The question is at which share of Te replaced by S the mean nearest-neighbour distance of CdHgTeSe (Pmm2) reaches 2.655 Å, within 0.006 Å. This is answered by calculations with PBE in CP2K 2026.2. Only a fixed set of settings can be used for the runs, namely 0, 25, 50, 75 and 100 %.

Starting at 100 %, the result is 2.620 Å.

50 % was taken next, giving 2.669 Å. This follows because the first run, made at an extreme setting, was too low, so only settings on one side were left.

From a straight line through the two most recent results, the target should be met near 64 %. The run was made at 75 %, the nearest possible setting, giving 2.639 Å.

Between the adjacent settings 50 % and 75 %, the result passes through the target of 2.655 Å, but both values miss it by more than the tolerance. The best available setting is therefore 50 %, with 2.669 Å. A linear estimate puts the crossing at about 62 %.

The runs are summarized in the following table, in chronological order.

| share replaced (%) | mean nearest-neighbour distance (Å) |
|---|---|
| 100 | 2.620 |
| 50 | 2.669 |
| 75 | 2.639 |